Calculations with PBEsol in the unnamed code determine which biaxial strain in the (010) plane brings the density of AlIn2AsN2 (Pm) to 5.993 g/cm³, within 0.010 g/cm³. The available settings are restricted to -1.6, -0.8, 0, +0.8 and +1.6 %.

Starting point: 0 %, with a result of 5.881 g/cm³.

−1.6 % is chosen next because the value so far is too low and stretching a crystal usually lowers its density. It gives 5.995 g/cm³.

That lies within the tolerance, so no further run is needed. Total: two runs.